# Among crystals of space group Cmcm: finding a crystal with a given band gap on the k-point mesh

Among 13 crystals of space group Cmcm, we looked for one with a band gap on the k-point mesh of 0.73 eV, within 0.10 eV. The band gap on the k-point mesh was calculated with PBE+U in VASP, candidate by candidate. A gap below 0.1 eV counts as zero.

The table shows the formation energy of the candidates, as found in earlier calculations.

```
candidate   formation energy (eV/atom)
NdEu2GaCo3                       -0.09
CrInNi2O5                        -1.51
Mn2SnO5                          -1.95
LiV2AgF8                         -2.74
Rb2VOF5                          -2.99
GdMn5P3                          -0.66
CsCrTlO3                         -1.67
V2MnPb3O9                        -2.00
Gd3MnSi2B5                       -0.47
MnGa4O7                          -2.21
CsHfCoF7                         -3.43
VCrO3F                           -2.56
Gd3Pd2Si3                        -0.90
```

We relied on a trend seen in crystals of space group Cmcm. Where the formation energy was higher, the band gap on the k-point mesh was mostly smaller. The next candidate was picked on that basis.

The first candidate was Gd3Pd2Si3. Its band gap on the k-point mesh came out as 0.00 eV. Too low. The next candidate needed a lower formation energy. CrInNi2O5 had -1.51 eV/atom and gave 0.82 eV. This crystal met the target of 0.73 eV. The search ended.